Which pressure gives Fe2PO5 (I4_1/amd) a lattice parameter c of 12.619 Å within 0.020 Å? Runs with SevenNet-l3i5 in SevenNet answer this. The available settings are limited to 0, 2.5, 5 and 10 GPa.

At 10 GPa: 12.223 Å. Current value: too low. Because pressure usually shortens the lattice parameters, the search moves to 5 GPa and obtains 12.413 Å. The last two runs, joined by a straight line, put the target near −0.4 GPa. At 0 GPa, the closest setting available: 12.608 Å. That matches 12.619 Å within tolerance, and the search stops here, after three runs.